We want to find the biaxial strain in the (001) plane at which the mean nearest-neighbour distance of Al2CoNi (Pm) reaches 2.4141 Å, within 0.0005 Å. To answer this, we run calculations with PBEsol in VASP. The calculations are possible at -1.6, -0.8, 0, +0.8 and +1.6 % and at no other setting.

At 0 %, our first run yields 2.4169 Å. The current value is too high, and stretching a crystal usually moves its atoms apart. The next setting is therefore -1.6 %. It returns 2.4111 Å. Drawing a straight line through the last two results, we place the target at about -0.77 %. At -0.8 %, the nearest setting we can use, the result is 2.4140 Å. The result falls within the tolerance, so no further run is needed.